Suppose we need the band gap of CaS (rock salt) to be 2.182 eV, to within 0.006 eV. At which biaxial strain in the (001) plane does that happen? Calculations with PBEsol in Quantum ESPRESSO 7.5 can tell us. Before you choose, check which settings are available. The calculations exist only for -1.5, -0.75, 0, +0.75 and +1.5 %.

Our first try is at +1.5 %, and it gives 2.203 eV. The first run already used a setting at the end of the range, and its value came out too high. That leaves only the settings on one side of it, so the next run uses 0 %. It gives 2.159 eV. Using a straight line through the two latest results, the estimate is about +0.78 %. The closest setting we can use is +0.75 %, and it yields 2.181 eV. We are now within the tolerance, which ends the search after three runs.